Using PET-OMAD-S in UPET 0.3.1, we calculate the shear modulus of 14 crystals that contain niobium one at a time until one comes to 143 GPa, within 5 GPa. The following table summarises what earlier calculations tell us about the formation energy of each candidate.

| candidate | structure | formation energy (eV/atom) |
|---|---|---|
| Nb3InN4 | Pm-3m | -0.658 |
| Ta2Nb3P5 | Amm2 | -1.066 |
| Ti3NbGe2 | I4mm | -0.628 |
| MgNb3 | Pm-3n | 0.239 |
| MgHf2Nb | Pmm2 | 0.181 |
| Nb4C3N | Pm-3m | -0.773 |
| ZrNbWC3 | P3m1 | -0.525 |
| TaNbTe5 | Pm | 0.035 |
| Nb6As5P | C2 | -0.797 |
| NbSi4C5 | P3m1 | -0.094 |
| NbW5 | Cmmm | -0.026 |
| TiNbMo2 | F-43m | -0.092 |
| HfNbC2 | P-6m2 | -0.219 |
| TiNb3N4 | Pm-3m | -1.369 |

Previous results for crystals that contain niobium point to a simple trend, in which those with a higher formation energy mostly have a lower shear modulus. The choice of candidates follows this trend.

For the first candidate, Nb3InN4, the calculation gives 83 GPa. The value is too low. TiNb3N4 has a lower formation energy, namely -1.369 eV/atom, so it comes next, giving 146 GPa. This crystal meets the target of 143 GPa within the tolerance, which ends the search after two runs.